Finding the thickness of a film with (001) faces that gives NaH (rock salt) a chosen minimum direct gap

The question now is at which thickness of a film with (001) faces the minimum direct gap of NaH (rock salt) reaches 4.44 eV, to within 0.02 eV. I answer it with r2SCAN calculations in VASP 6.6.1. My calculations are limited to the following settings: 7.2, 9.6, 11.9 and 14.3 Å.

To start, I take 9.6 Å and get 4.61 eV.

Too high, then. I do not yet know which way to move, so I try 14.3 Å, which gives 4.45 eV.

The result lies within the tolerance of the target, so I am done after two runs.